We search 9 crystals of four elements for a Debye temperature of 203 K, allowing a deviation of 10 K. The calculations, one candidate at a time, use LDA in SIESTA.

Below you find the mean atomic mass of each candidate, taken as known before the search starts.

<table>
<tr><th>candidate</th><th>structure</th><th>mean atomic mass (u)</th></tr>
<tr><td>KBa2BrO6</td><td>Fm-3m</td><td>48.97</td></tr>
<tr><td>InCdSbTe</td><td>R3m</td><td>119.15</td></tr>
<tr><td>Cs2NbSbO6</td><td>Fm-3m</td><td>57.65</td></tr>
<tr><td>ZnGa4CdO8</td><td>F-43m</td><td>41.76</td></tr>
<tr><td>MgZnSn2O6</td><td>R3</td><td>42.31</td></tr>
<tr><td>Mg4AsBr3Cl2</td><td>P-62m</td><td>48.28</td></tr>
<tr><td>InCdBiTe</td><td>R3m</td><td>140.95</td></tr>
<tr><td>NaGa2AgSe4</td><td>I-4</td><td>73.27</td></tr>
<tr><td>InCdAsTe</td><td>R3m</td><td>107.44</td></tr>
</table>

Since earlier results for crystals of four elements show that those with a higher mean atomic mass mostly have a lower Debye temperature, we let the mean atomic mass guide our choice. The first candidate is InCdSbTe, and the calculation gives 185 K. Because the value is below the target, we look for a lower mean atomic mass and take InCdAsTe (107.44 u). Its result is 198 K. With this result the search is over, because this crystal is the one being sought.